To find the pressure that gives Ga2TeS (P4/mmm) a lattice parameter c of 5.4543 Å (within 0.0050 Å), we ran a series of PBEsol calculations in VASP 6.6.1. Only the settings 0, 1, 2, 3 and 4 GPa can be used here, so any value in between has to be judged from these runs.

We start at 3 GPa. This gives 5.4740 Å. The current value is too high, and pressure usually shortens the lattice parameters. This points to 4 GPa as the next setting. The run gives 5.4512 Å. That result is close enough to the target, and the search ends.